The aim is to locate the strain along [111] under uniaxial stress for which ZnTe (zinc blende) has a volume per atom of 28.18 Å³, accurate to 0.02 Å³, and VASP calculations at the PBEsol level serve this purpose. In practice this question can only be addressed at -1.6, -0.8, 0, +0.8 and +1.6 %, since these are the only settings at which runs are possible.

At -0.8 %, the initial calculation yields 27.82 Å³. The result so far was too low, and since stretching a crystal usually gives it more volume, the next run used 0 %, which gave 27.94 Å³. A linear estimate based on the two latest runs gives roughly +1.60 %, and the calculation at the closest available setting, +1.6 %, returns 28.18 Å³. Since this meets the target of 28.18 Å³ within the tolerance, the search ended here, having required three runs in all.